The goal is a volume per atom of 18.693 Å³ for NdPt5 (P6/mmm), within 0.010 Å³, by adjusting the strain along [0001] under uniaxial stress. The runs below were done with PBE in VASP 6.6.1. The set of settings is fixed at -1, 0, +1 and +2 %, and runs outside that set are not possible.

The first run, at 0 %, gives 18.756 Å³. So far the result is too high, and because stretching a crystal usually gives it more volume, the search moves to −1 %. That run gives 18.688 Å³. That falls within the tolerance around the target, which ends the search. For reference, interpolation between the runs puts exactly 18.693 Å³ at about −0.93 %.